The aim was to find the pressure that brings the volume per atom of NiO (rock salt) to 8.51 Å³, within a tolerance of 0.02 Å³, on the basis of PBEsol calculations carried out in the unnamed plane-wave code. Runs can be carried out only at -2, -1, 0, 0.3, 0.7, 1.5, 3, 5, 7.5 and 10 GPa, with no intermediate settings.

Starting at 0 GPa, we obtain 8.71 Å³. With the current value too high, the choice of the next setting follows from the fact that pressure lowers the volume per atom. Accordingly, 0.3 GPa is calculated next and yields 8.70 Å³. A straight line through the last two runs reaches the target at about 6.00 GPa. The nearest available setting is 5 GPa, which gives 8.47 Å³.

With the target bracketed by the runs at 0.3 GPa and 5 GPa, the intermediate setting 1.5 GPa was tried next and yields 8.64 Å³. Because the target lies between the values found at 1.5 GPa and 5 GPa, a run at 3 GPa, between these settings, followed and gave 8.57 Å³. The search ends without a setting inside the tolerance. The neighbouring settings 3 GPa and 5 GPa give results on either side of 8.51 Å³, and of these, 5 GPa is the closer, with 8.47 Å³. Linear interpolation between the two gives about 4.20 GPa for the target.